**Adjusting the mean nearest-neighbour distance of TaN (WC type) by varying the biaxial strain in the (0001) plane**

To determine the biaxial strain in the (0001) plane at which TaN (WC type) attains a mean nearest-neighbour distance of 2.191 Å, within 0.003 Å, a series of LDA calculations was carried out in GPAW 26.7.0. Calculations are available only at -1.5, 0, +1.5 and +3 %, so the search is confined to these settings.

The first calculation, at +1.5 %, gives 2.214 Å.

Because stretching a crystal usually moves its atoms apart, a result that is too high points to the side of the range where 0 % lies, and the run at that setting gave 2.200 Å.

Drawing a straight line through the last two points suggests a setting of about -1.0 %. The calculation at -1.5 %, the nearest possible value, gives 2.186 Å.

Although the target of 2.191 Å lies between the values obtained at the neighbouring settings -1.5 % and 0 %, neither value is within the tolerance, so the search found no setting. The nearest result, 2.186 Å, belongs to -1.5 %, and interpolating along a straight line gives about -1.0 % as the point where the target would be reached.